Which of 11 crystals that contain aluminium has a band gap of 1.8 eV, within 0.1 eV? We calculate the band gap for one candidate at a time, using PBE0 in VASP 6.6.1. A different method, PBE, was used to relax the structures first. We start from what is known. The following table lists the mean atomic mass of each candidate.

\begin{tabular}{lrr}
\hline
candidate & structure & mean atomic mass (u) \\
\hline
Al3SbAs2 & Cm & 58.8 \\
Al4SbAs3 & Amm2 & 56.8 \\
AlCo4CuSe8 & F-43m & 68.4 \\
Al5GaN6 & P31m & 24.1 \\
AlGa2Sb3 & Cm & 88.6 \\
Al2Ga3As5 & I-4m2 & 63.8 \\
AlP & wurtzite & 29.0 \\
AlInCu2O4 & C2/m & 41.6 \\
Al4SbAsP2 & Pmm2 & 45.8 \\
Al5BP6 & P31m & 27.6 \\
Mg6Al3BS12 & Pm & 28.3 \\
\hline
\end{tabular}

Among crystals that contain aluminium, a higher mean atomic mass has mostly gone with a smaller band gap in earlier results. This helps us decide which candidate to try.

1. The search opens with Mg6Al3BS12, whose band gap turns out to be 4.6 eV.
2. We are above the target, so the next crystal should have a higher mean atomic mass. AlCo4CuSe8 fits, with 68.4 u, and gives 1.8 eV.

We are now within the tolerance, so this is the crystal the search was meant to find.